Calculations with LDA in Quantum ESPRESSO were used to establish the biaxial strain in the (0001) plane at which KNbO3 (R3m) attained a band gap of 2.212 eV, with a tolerance of 0.010 eV. All crystal structures had been relaxed with r2SCAN before these calculations. The grid of settings comprised -2, -1, 0, +1 and +2 % only.

The first run, at 0 %, gave 2.287 eV. As the first result lay above the target and its dependence on the setting was not yet known, the next run was made at −2 %. This gave 2.152 eV. From the last two points, a linear estimate put the target at roughly −1.1 %. The closest setting, −1 %, was used next and gave 2.215 eV. The search was thus concluded at −1 %, with a value of 2.215 eV after three runs.